Matching a set elastic constant C33 among crystals of three elements

This search covers 10 crystals of three elements. It seeks an elastic constant C33 of 456.65 GPa (tolerance 10.00 GPa) and calculates it with PET-OMat-S in UPET 0.3.1 for one candidate at a time.

Candidates and their volume per atom, known from earlier calculations:

| candidate | structure | volume per atom (Å³) |
|---|---|---|
| Si3Sn3N8 | R3 | 12.46 |
| SrHfSb6 | P4/mmm | 27.31 |
| NiCu2Pt | P4/mmm | 12.56 |
| Ti3MoSi2 | P-3m1 | 14.87 |
| Ru4BiP | P4mm | 16.33 |
| AgSbS2 | R3m | 24.19 |
| BaCd2P2 | P-3m1 | 26.23 |
| Sc2BN3 | P-3m1 | 9.48 |
| Ga2FeS4 | P-42m | 21.18 |
| KLaCl4 | R-3m | 31.00 |

Guide for crystals of three elements, from earlier results: a larger volume per atom mostly comes with a lower elastic constant C33. Si3Sn3N8 is run first and yields 382.95 GPa. The result falls short, so the search moves to a smaller volume per atom: Sc2BN3 (9.48 Å³) yields 458.35 GPa. That matches the target of 456.65 GPa, so this is the crystal sought. The search ends after two runs.